Adjusting biaxial strain in the (001) plane to set the band gap of PtSnS4 (P2/m)

The question is at which biaxial strain in the (001) plane the band gap of PtSnS4 (P2/m) equals 1.63 eV, to within 0.01 eV. It is answered by G0W0@PBE calculations carried out in ABINIT. The geometries are those obtained from an earlier relaxation with PBE+D3(BJ). Runs are available only at the following settings: -2, -1, 0, +1 and +2 %.

First run: setting −1 %, result 1.46 eV. Since the value falls short of the target and a single point gives no slope, a run at −2 % follows. Result: 1.37 eV.

A straight line through the two most recent results crosses the target at approximately +0.9 %. Calculated at +1 %: 1.58 eV. From a linear estimate the target lies at about +1.7 %. At +2 %, the nearest available setting, the value is 1.63 eV. The tolerance is met. No further runs are made.